### Target effective hole mass among crystals of four elements

We look among 10 crystals of four elements for an effective hole mass of 0.40 mₑ within 0.07 mₑ, calculating one candidate after another with LAK in VASP. Structures: relaxed with PBE before these calculations.

Minimum direct gap for each candidate, from earlier calculations:

| candidate | minimum direct gap (eV) |
|---|---|
| Al3Ga2AsP4 (R3m) | 2.17 |
| Y2Sc4GaN7 (R3m) | 1.55 |
| Be2CdHgSe4 (P3m1) | 1.28 |
| ScAl2InN4 (I-4) | 3.48 |
| TaPb2BiS6 (C2/m) | 1.12 |
| Ga4In2As3P3 (P3m1) | 0.38 |
| ScGaSnO5 (P2/m) | 2.90 |
| ZnPbTeSe (R3m) | 1.46 |
| LaAl2BiO6 (R32) | 3.45 |
| AlGaInP3 (P3m1) | 1.84 |

Earlier results for crystals of four elements show that those with a larger minimum direct gap mostly have a larger effective hole mass. This guides the choice. For ScAl2InN4, tried first, the effective hole mass comes out at 1.63 mₑ. Too high. Next is ScGaSnO5, whose minimum direct gap is smaller (2.90 eV). Result: 5.44 mₑ. The result for ScGaSnO5 moved away from the target, against the rule of thumb, so minimum direct gap is not all that counts. The search continues. To come down, the search turns to a smaller minimum direct gap: Ga4In2As3P3 (minimum direct gap 0.38 eV) yields 0.23 mₑ. Too low, hence Be2CdHgSe4, with minimum direct gap 1.28 eV, which is larger. It gives 0.43 mₑ. This crystal is therefore the answer, found after four runs.